**Finding the biaxial strain in the (001) plane at which Ge3SnSe4 (C2/m) reaches a set in-plane stress**

This search varies the biaxial strain in the (001) plane for Ge3SnSe4 (C2/m). The target in-plane stress is 0.42 GPa, within 0.09 GPa. Each run is a calculation with PET-OMat-S in UPET. Only the settings -1, -0.5, +0.5 and +1 % can be computed.

Run 1 is at −0.5 %. It gives −0.50 GPa.

The value is too low. We know that more stretching needs more tensile stress. So we move to +0.5 %. The result is 0.46 GPa.

This matches 0.42 GPa within the tolerance. The search stops after two runs.

Interpolating between runs, the setting for exactly 0.42 GPa is about +0.458 %.